**Pressure and the lattice parameter c of LuNbO4 (P-4m2)**

For LuNbO4 (P-4m2), the aim is a lattice parameter c of 5.214 Å within 0.010 Å, reached by varying the pressure. The runs use SevenNet-l3i5+D3(BJ) in SevenNet. Runs can be carried out at 0, 5, 10 and 20 GPa, and at no other setting.

The search begins at 0 GPa, where the result is 5.240 Å. The value obtained so far is too high. Since pressure usually shortens the lattice parameters, the next run uses 10 GPa, which gives 5.131 Å. The target falls between the values obtained at 0 GPa and 10 GPa. A run at 5 GPa, which lies between these settings, yields 5.178 Å. The search concludes without success. The target of 5.214 Å lies between the values for the adjacent settings 0 GPa and 5 GPa, and both miss it by more than the tolerance. The closer value, 5.240 Å, belongs to 0 GPa. A linear estimate puts the required setting at about 2.1 GPa.